Dependence of the volume per atom of Si2N2O (Cmc2_1) on biaxial strain in the (100) plane

Using PBE+D3(BJ) in CP2K, we search for the biaxial strain in the (100) plane at which Si2N2O (Cmc2_1) has a volume per atom of 12.104 Å³, to within 0.040 Å³. Calculations are available only at -1, 0, +1 and +2 %.

We begin at −1 %, which gives 11.621 Å³. The value so far is too low. Since stretching a crystal usually gives it more volume, the next run used 0 %, which gave 11.823 Å³. Drawing a straight line through the last two results gives about +1.4 % for the target. At +1 %, the nearest setting available, the result is 12.025 Å³. We continue in the same direction to +2 %, since the previous step did not go far enough. This gives 12.221 Å³. Between +1 % and +2 %, two adjacent settings, the result passes through 12.104 Å³ without either run falling within the tolerance. The search thus ends without a match. The nearest result, 12.025 Å³, belongs to +1 %, and interpolation places the target at about +1.4 %.

All runs are collected in the table below, in the order of execution.

| strain (%) | volume per atom (Å³) |
|---|---|
| −1 | 11.621 |
| 0 | 11.823 |
| 1 | 12.025 |
| 2 | 12.221 |